For AlP (zinc blende), the share of Al replaced by In is varied until the volume per atom is within 0.2 Å³ of 21.7 Å³. All runs use WC in Quantum ESPRESSO. Runs exist for 0, 25, 50, 75 and 100 % only. Other settings are not covered.

Run 1: 75 %, result 24.0 Å³.

Too high. To find the direction, the next run is made at 100 %, giving 25.4 Å³.

A straight line through the last two runs reaches the target at about 34 %. The nearest available setting is 25 %, which gives 21.6 Å³.

With 21.6 Å³ at 25 %, the target of 21.7 Å³ is met after three runs.